Calculations with PBEsol in VASP were performed for one candidate at a time, to identify which of 9 crystals of space group C2/c has an electronic permittivity of 3.97 within 0.06.

The minimum direct gap of each candidate, taken from earlier calculations, is listed below.

```
candidate  minimum direct gap (eV)
Li2ZrO3                       3.88
YTaO4                         4.08
CdSi2SnO6                     3.15
YNbO4                         3.72
BiSbO4                        2.76
Li2HfO3                       4.38
Li2TiO3                       2.49
MgSiO3                        4.73
KSbS2                         1.43
```

Within crystals of space group C2/c, earlier results link a larger minimum direct gap to a lower electronic permittivity in most cases. The candidates were chosen on this basis.

The calculation for Li2ZrO3, taken first, yields 4.21. This is above the target, so a crystal with a larger minimum direct gap was chosen next: YTaO4, whose minimum direct gap is 4.08 eV. It gives 4.74. YTaO4 moved the result away from the target. The minimum direct gap thus does not fully govern the outcome, and the search was continued. To lower the result, a candidate with a larger minimum direct gap was selected: MgSiO3, with 4.73 eV. It gives 2.82. Linear estimate: a minimum direct gap of about 4.34 eV. Nearest remaining candidate: Li2HfO3, with 4.38 eV. Result: 3.99. This crystal is the one sought, and the search ends after four runs.